Which of these 14 films that contain zinc has an ionisation energy of 4.317 eV? We accept anything within 0.100 eV and check candidates one by one with PBE calculations in CP2K. The crystal structures were relaxed beforehand with PBEsol, and these calculations start from those structures. Here is the band gap for each candidate, known from earlier calculations:

```
candidate         crystal structure                     film  band gap (eV)
ZnSb(010)                      Pbca                   11.5 Å            0.4
ZnGeN2(11-20)                   R3m                    6.4 Å            0.8
Mg3ZnO4(010)                   C2/m                    6.0 Å            1.5
Mg3Zn2HgO6(100)                  C2                    9.8 Å            1.3
ZnCdO2(11-20)                   R3m                    6.7 Å            0.9
ZnHgS2(11-20)                  P3m1                    7.9 Å            1.6
K2ZnCdBi2(11-20)              P-6m2                    4.8 Å            1.0
Zn2TeSe(100)                 Pmn2_1                    8.3 Å            2.2
BaZnAsF(100)                 P4/nmm                    6.3 Å            0.7
Mg5ZnO6(100)                   C2/m                   12.7 Å            3.3
Mg5Zn2O7(110)                     –  10 Å, Zn at the surface            1.2
ZnCl2(100)                   Pna2_1                    9.6 Å            3.2
Zn3SeS2(11-20)                 P3m1                    7.7 Å            2.3
Zn2SeS(11-20)                  P3m1                    5.8 Å            2.6
```

For films that contain zinc, earlier results suggest that a larger band gap mostly goes with a higher ionisation energy. That tells us which candidate to try.

First up is Mg5ZnO6(100), with an ionisation energy of 5.258 eV.

Too high. Zn3SeS2(11-20), whose band gap is 2.3 eV, is smaller in band gap and gives 5.898 eV.

That went the wrong way: Zn3SeS2(11-20) took us away from the target. The band gap is only a rough guide. Since the last result is too high, tried ZnGeN2(11-20) (a smaller band gap, 0.8 eV) and got 5.646 eV.

The result exceeds the target, so a smaller band gap is needed. ZnSb(010) has 0.4 eV and gives 4.339 eV.

So this crystal is the one we wanted, and we are done.